# Screening crystals that contain gallium for a given effective hole mass

Target: effective hole mass = 0.803 mₑ ± 0.040 mₑ. Candidates: 10 crystals that contain gallium. Method: SCAN in VASP, one candidate per run. The geometries were taken from a prior relaxation with r2SCAN.

Known minimum direct gap of the candidates (earlier calculations):

```
candidate	structure	minimum direct gap (eV)
AlGa2As2P	P3m1	1.310
ZnGa2S4	I-4	2.865
TaGaO4	C2/m	4.853
AlGa2As2P	Cm	1.646
AlGa2SbAs2	Cm	0.745
Sc2AlGaO6	P-6m2	3.966
AlGa2In3P6	Cm	1.312
AlGaCu2Se2S2	C2	1.268
AlGaCu2Te2Se2	C2	0.723
GaIn4AsP4	R3m	0.369
```

Earlier results for crystals that contain gallium show that those with a larger minimum direct gap mostly have a larger effective hole mass. This guides the choice of the next candidate.

Calculation begins with AlGa2As2P (P3m1), which gives 0.163 mₑ. Since the value lies below the target, ZnGa2S4 is chosen for its larger minimum direct gap of 2.865 eV. It yields 0.484 mₑ. From a straight line through the two latest results, the minimum direct gap sought is about 4.410 eV, so TaGaO4, whose minimum direct gap of 4.853 eV is nearest among those remaining, is calculated next. It gives 2.670 mₑ. Too high. Next: Sc2AlGaO6, with a smaller minimum direct gap (3.966 eV). Result: 1.181 mₑ. No untried candidate has a minimum direct gap in the interval from 2.865 eV to 3.966 eV, which is where the results and the search rule put the wanted crystal. The search therefore stops here, after four runs. Of the crystals computed, ZnGa2S4 came closest, with 0.484 mₑ.